The biaxial strain in the (0001) plane is sought at which Mg2SiSnO6 (R3) has a minimum direct gap of 5.659 eV, with a tolerance of 0.040 eV. Calculations with PBE0 in the unnamed code decide the question. Structures: relaxed with PBE prior to these calculations. The set of permitted settings is restricted to -1.5, 0, +1.5 and +3 %.

A first calculation at 0 % returns 5.890 eV. This is too high. A single run does not show the direction of change, so a second run is made at +3 %, giving 5.278 eV.

From the last two runs a linear estimate gives about +1.1 %, so the next run is at +1.5 %, the nearest setting to it. It returns 5.634 eV. The tolerance is met, and no further runs are needed. The search took three runs.